**A target Young's modulus among crystals of space group R3m that contain phosphorus**

The aim is a Young's modulus of 77.7 GPa, within 4.0 GPa, among 9 crystals of space group R3m that contain phosphorus. Each candidate gets its own PBE calculation in the unnamed plane-wave code. The table below collects the formation energy of each candidate, known from previous calculations.

```
candidate      formation energy (eV/atom)
Ti2InNi2P                          -0.538
Al2AsP                             -0.555
In5AsP4                            -0.237
Al4In4Sb3AsP4                      -0.269
V2MnCoP2                           -0.665
Ga5As2P3                           -0.389
Ga4SbAsP2                          -0.284
GaIn4P5                            -0.258
GaInBiP                            -0.102
```

Among crystals of space group R3m that contain phosphorus, a higher formation energy has mostly gone with a lower Young's modulus in earlier results, so the choice is made with that in mind. The search starts with Ga5As2P3, whose Young's modulus comes out at 114.7 GPa. Above target, so the next pick is Al4In4Sb3AsP4, whose formation energy, -0.269 eV/atom, is higher. Result: 77.4 GPa. This is the crystal we were looking for, so the search stops here.